This entry searches 10 films that contain chlorine for one with an ionisation energy of 5.77 eV, within 0.08 eV. Candidates are calculated one by one with PBE in Quantum ESPRESSO. Geometries were not relaxed here. They were taken from a relaxation with PBEsol.

The band gap of each candidate is known from earlier calculations. The table lists them.

| candidate | crystal structure | film | band gap (eV) |
|---|---|---|---|
| CuCl(11-20) | wurtzite | 7.4 Å | 1.40 |
| Na2HCl(11-20) | – | 7 Å, Cl at the surface | 3.33 |
| LiCl(001) | rock salt | 7.7 Å | 5.82 |
| GeSnPCl(11-20) | R3m | 7.8 Å | 0.48 |
| LiAgCl2(10-10) | R-3m | 6.5 Å | 1.36 |
| Na4H2BrCl(11-20) | – | 7 Å, Br at the surface | 3.33 |
| Sr4H7Cl(001) | – | 14 Å, Cl at the surface | 3.27 |
| NaClO3(001) | P2_1/m | 18.7 Å | 5.07 |
| CsCl(001) | rock salt | 6.9 Å | 4.70 |
| Na4H2ClF(11-20) | – | 7 Å, F at the surface | 2.88 |

For films that contain chlorine, band gap and ionisation energy mostly rise together: a larger band gap, a higher ionisation energy. This guides which candidate comes next. First candidate: Sr4H7Cl(001), with 5.60 eV. Too low. Next is a crystal with a larger band gap, Na2HCl(11-20) at 3.33 eV. Result: 4.83 eV. For Na2HCl(11-20), the value moved the wrong way. The band gap is not the only factor. The search goes on. Since the value is too low, we choose NaClO3(001), whose band gap is larger, at 5.07 eV. Its result is 6.74 eV. The last two results, joined by a straight line, point to a band gap of about 4.19 eV. CsCl(001), at 4.70 eV, is the closest left. It gives 5.77 eV. CsCl(001) gives 5.77 eV, which meets the target. Total: four runs.